## Screening crystals that contain zirconium for a target density of states near the Fermi level

The task is to identify, among 13 crystals that contain zirconium, a crystal whose density of states near the Fermi level equals 0.298 states/eV per atom within 0.020 states/eV per atom. Calculations are performed with LDA in GPAW for one candidate at a time. Values of the volume per atom from earlier calculations are available for all candidates and are listed below.

| candidate | volume per atom (Å³) |
|---|---|
| ZrZnNi4 (F-43m) | 12.036 |
| ZrHfN2 (P-6m2) | 11.300 |
| ZrSiGe2 (P-4m2) | 23.839 |
| ZrAs (P6_3/mmc) | 19.396 |
| ZrAs (rock salt) | 19.266 |
| ZrHfSiGe (Pmm2) | 17.517 |
| ZrTaGe2 (Pmm2) | 17.239 |
| Li5Zr2 (R-3m) | 18.344 |
| Zr2HfN3 (I4/mmm) | 11.364 |
| ZrGaNi2 (Heusler) | 13.317 |
| ZrWC2 (P-6m2) | 10.942 |
| Zr2TiC3 (I4/mmm) | 11.599 |
| ZrHfC2 (R-3m) | 12.216 |

In earlier results for crystals that contain zirconium, those with a larger volume per atom have mostly shown a higher density of states near the Fermi level too, and the selection of candidates relies on this.

The first candidate is ZrHfSiGe, for which the density of states near the Fermi level comes out as 0.376 states/eV per atom.

The result is above the target, so we continue with ZrTaGe2, a candidate with a smaller volume per atom (17.239 Å³), and obtain 0.494 states/eV per atom.

Contrary to the guiding rule, ZrTaGe2 moved the result away from the target, indicating that more than the volume per atom is involved. We continue with the remaining candidates. Because the last result is too high, we move to ZrGaNi2, whose volume per atom of 13.317 Å³ is smaller. The calculation yields 0.769 states/eV per atom.

For ZrGaNi2 the result departs from the target instead of approaching it, so the volume per atom cannot be all that matters. The search goes on from here. Since the result lies above the target, we turn to a crystal with a smaller volume per atom, namely ZrWC2 at 10.942 Å³. It gives 0.170 states/eV per atom.

By a straight line through the last two results, the target lies near a volume per atom of 11.450 Å³. Zr2HfN3 comes closest among the rest (11.364 Å³) and gives 0.300 states/eV per atom.

Since the value falls inside the tolerance, the search ends here with this crystal as the one sought.